At which strain along [001] under uniaxial stress does the volume per atom of La2AlRuO6 (I4/m) reach 11.83 Å³, to within 0.01 Å³? We answer this with PBE calculations in the unnamed code. We can run the calculations at -2.4, -1.2, 0, +1.2 and +2.4 %, and at no other settings.

We start at 0 % and obtain 11.87 Å³. The value so far is too high. Since stretching a crystal usually gives it more volume, the next run uses −2.4 %, which gives 11.78 Å³. A straight line through the last two runs reaches the target at about −1.1 %. The nearest available setting is −1.2 %, which gives 11.83 Å³. That is close enough to the target of 11.83 Å³, and the search stops.